The target is a minimum direct gap of 1.4 eV, within 0.1 eV. The candidates are 12 crystals of 5 elements. They are calculated one after the other with PBE in SIESTA.

The mean nearest-neighbour distance of every candidate has been calculated before. These values appear in the table.

| candidate | structure | mean nearest-neighbour distance (Å) |
|---|---|---|
| BaZrHfPbO6 | Pmm2 | 2.2066 |
| Al2GaIn3As3P3 | Cm | 2.4640 |
| SrCaZrSnO6 | P4/mmm | 2.2243 |
| KPbCO3F | P-6m2 | 1.8766 |
| BaCaHfTiO6 | F-43m | 2.1681 |
| YScAlInO6 | R3 | 2.0170 |
| BaSrZrSnO6 | P4/mmm | 2.2541 |
| KSrHfBiO6 | F-43m | 2.2549 |
| Zn3GeTeSe2S | Pm | 2.5069 |
| Mg4Zr2SiSnN8 | P1 | 1.9947 |
| BaLiLaHf3O9 | P3m1 | 2.1453 |
| BaZrSnPbO6 | Pmm2 | 2.2227 |

The choice is guided by earlier results. For crystals of 5 elements, a larger mean nearest-neighbour distance mostly means a smaller minimum direct gap.

For the first candidate, BaZrHfPbO6, the minimum direct gap is 3.6 eV.

The result is above the target, so we pick a crystal with a larger mean nearest-neighbour distance. This is Zn3GeTeSe2S, with 2.5069 Å. It yields 1.4 eV.

This crystal meets the target. No further candidates are needed.